## The mean nearest-neighbour distance of Hf3GeO8 (C2/m) as a function of share of Hf replaced by Si

At which share of Hf replaced by Si does the mean nearest-neighbour distance of Hf3GeO8 (C2/m) reach 1.989 Å, within 0.010 Å? This is answered by calculations with MACE-MPA-0+D3(BJ) in MACE. The admissible settings are 0, 33.3, 66.7 and 100 %, and no values between them are computed.

A first calculation at 33.3 % gives 1.860 Å. With the value below the target and no trend yet known, the next run is at 100 %. It yields 1.784 Å.

The last step went the wrong way. The next run is therefore on the other side, at 0 %, and gives 1.984 Å. This is within the tolerance, so the search ends.